### Tuning the change in volume per atom of KMg4As2P (P4/mmm) by pressure

We seek the pressure that brings the change in volume per atom of KMg4As2P (P4/mmm) to -10.86 %. The tolerance is 0.40 %. Calculations use PET-OMAD-S in UPET. Calculations are available only at 1, 2, 3 and 4 GPa.

The first run, at 1 GPa, gives -3.42 %.

The search began at an end of the available settings. That result exceeds the target. The next candidate is 2 GPa, on the only side left. It yields -6.28 %.

A linear estimate from the last two runs gives about 3.6 GPa. We run at 4 GPa, the closest setting, and obtain -10.63 %.

The tolerance is met, and the search ends here.